### Biaxial strain in the (0001) plane required for a target volume per atom in Mo4SeS7 (P3m1)

The question is which biaxial strain in the (0001) plane brings the volume per atom of Mo4SeS7 (P3m1) to 17.27 Å³, with a tolerance of 0.02 Å³. It is answered with PBE+D3(BJ) calculations in VASP 6.6.1. Results can be obtained for -1.5, -1, -0.5 and 0 %, and for no setting in between or beyond.

The search begins at 0 %, which gives 17.55 Å³. The next run uses -0.5 % and gives 17.41 Å³. It was chosen because the value so far is too high and stretching a crystal usually gives it more volume. A straight line through the last two runs reaches the target at about -1.00 %. The nearest available setting is -1 %, which gives 17.26 Å³. This meets the target within the tolerance. The search ends after three runs.